## Locating the pressure that yields a desired volume per atom for ZrSi2O6 (C222)

This section locates the pressure at which the calculated volume per atom of ZrSi2O6 (C222) equals 17.1 Å³, within 0.1 Å³. All runs use rigid-ion Morse in LAMMPS 22 Jul 2025. Only the settings 0, 2, 4 and 8 GPa are admissible for the calculations.

At 2 GPa, the initial calculation yields 17.4 Å³.

The value obtained so far is too high. It is known that pressure lowers the volume per atom, so the search moves to 4 GPa and obtains 17.1 Å³.

The run at 4 GPa gives 17.1 Å³, which meets the target of 17.1 Å³ after two runs.